# Strain along [001] under uniaxial stress needed for a given minimum direct gap in Zn5Te3Se2 (I-4m2)

The minimum direct gap of Zn5Te3Se2 (I-4m2) is to be brought to 1.454 eV, within 0.001 eV, by varying the strain along [001] under uniaxial stress. Each run is an r2SCAN calculation in VASP 6.6.1. Relaxation of the structures was done first, with PBE. The accessible settings are limited to -3, -1.5, 0, +1.5 and +3 %.

A first run at 0 % yields 1.406 eV. The value is below the target, but one run cannot show the direction. At +3 % the result is 1.300 eV.

A straight line through the last two runs reaches the target at about -1.4 %. The nearest available setting is -1.5 %, which gives 1.454 eV. The target is met at -1.5 % (1.454 eV) after three runs.